## Finding the strain along [100] under uniaxial stress that gives GeSn3O8 (C2/m) a chosen mean nearest-neighbour distance

The question is this. At what strain along [100] under uniaxial stress does the mean nearest-neighbour distance of GeSn3O8 (C2/m) reach 1.9464 Å, within 0.0005 Å? We answer it with rigid-ion Morse calculations in LAMMPS. The available settings are -4.5, -3, -1.5 and 0 %. No others can be run.

At 0 %, the starting point, the value is 1.9574 Å. The current value is too high. It is known that stretching a crystal usually moves its atoms apart. This points towards -3 %, which gives 1.9498 Å.

A linear estimate from the last two points puts the target near -4.3 %. We run at -4.5 %, the closest setting on offer, and get 1.9467 Å. This is within the tolerance, so the search ends.